## Matching a wanted maximum zone-centre phonon frequency without LO shift across crystals of two elements

Among 10 crystals of two elements, the aim is to find a crystal with a maximum zone-centre phonon frequency without LO shift of 84.5 cm⁻¹, within 10.0 cm⁻¹. Each candidate is calculated in turn, using PBEsol in VASP.

The table below lists the volume per atom of each candidate, as known from earlier calculations.

| candidate | volume per atom (Å³) |
|---|---|
| Si3As4 (P31c) | 22.766 |
| Fe3Ag (Cu3Au type) | 12.582 |
| VPd2 (Immm) | 13.846 |
| Sr2Si (Pnma) | 32.083 |
| Ba2Hg (I4/mmm) | 42.377 |
| In2Pd (P4/mmm) | 20.796 |
| PdSi2 (I4/mcm) | 14.672 |
| Ti2W5 (C2/m) | 15.643 |
| MgH2 (Pa-3) | 9.074 |
| AgW (CsCl type) | 16.011 |

Earlier results for crystals of two elements indicate that a larger volume per atom mostly goes with a lower maximum zone-centre phonon frequency without LO shift, and the workflow uses this to choose among the candidates.

The first candidate is PdSi2, whose maximum zone-centre phonon frequency without LO shift comes out as 391.1 cm⁻¹. Since the result lies above the target, a crystal with a larger volume per atom is taken next: Si3As4, at 22.766 Å³, which gives 420.0 cm⁻¹. The result for Si3As4 moved away from the target, against the rule of thumb, which shows that volume per atom is not all that matters. The search continues. Since the result lies above the target, a crystal with a larger volume per atom is taken next: Sr2Si, at 32.083 Å³, which gives 230.6 cm⁻¹. A straight line through the last two results puts the target at a volume per atom of about 39.270 Å³. Of the remaining candidates, Ba2Hg comes closest with 42.377 Å³, and it gives 86.3 cm⁻¹. With this value the crystal meets the requirement, and no further candidates need to be calculated.